Calculations with PET-OMAD-S, run in UPET, are used to locate the biaxial strain in the (001) plane at which the mean nearest-neighbour distance of GaPt2Sb (Pmn2_1) comes to 2.5969 Å, with a tolerance of 0.0020 Å. Calculations are available at -1.2, 0, +1.2 and +2.4 % and at no other settings.

A first calculation is made at -1.2 % and returns 2.5733 Å. The value so far is too low. Since stretching a crystal usually moves its atoms apart, the next setting is 0 %, which gives 2.5843 Å. According to a straight line through the two most recent results, the target lies at about +1.4 %. Since the nearest setting available is +1.2 %, the next run is made there and gives 2.5964 Å. With this result inside the tolerance, the search stops here, having taken three runs.

All runs described above are collected in the following table, in the order in which they were carried out.

| strain (%) | mean nearest-neighbour distance (Å) |
|---|---|
| -1.2 | 2.5733 |
| 0 | 2.5843 |
| 1.2 | 2.5964 |